## Finding the strain along [0001] under uniaxial stress at which Cd5Te2SeS2 (R3m) reaches a target mean nearest-neighbour distance

At what strain along [0001] under uniaxial stress does Cd5Te2SeS2 (R3m) reach a mean nearest-neighbour distance of 2.6001 Å, within 0.0007 Å? Calculations with PBEsol in the unnamed plane-wave code can answer that, as follows. Only the following settings can be run: -2.25, -1.5, -0.75 and 0 %.

I started at -0.75 %, which gives 2.5981 Å.

Here it helps to recall that stretching a crystal usually moves its atoms apart. The value is currently too low, so the next run uses 0 % and gives 2.6014 Å. The neighbouring settings -0.75 % and 0 % give results on either side of 2.6001 Å, but both miss the tolerance, and there is nothing in between to try. The better of the two is 0 %, with 2.6014 Å. Linear interpolation between them suggests the target would be reached at about -0.30 %.